Control of the volume per atom of BaSrZr2O6 (P4/mmm) by way of the biaxial strain in the (001) plane

The aim is to find the biaxial strain in the (001) plane at which BaSrZr2O6 (P4/mmm) has a volume per atom of 14.920 Å³, to within 0.040 Å³. Each run uses PBEsol in VASP. No setting other than 0, +1.2, +2.4 and +3.6 % is available for a run.

Starting at 0 %, the calculation returns 14.374 Å³.
So far the result is too low. It is known that stretching a crystal usually gives it more volume. The search therefore moves to +2.4 %, which gives 14.915 Å³.
With the target at 14.920 Å³, the result falls within the tolerance. The search therefore stops.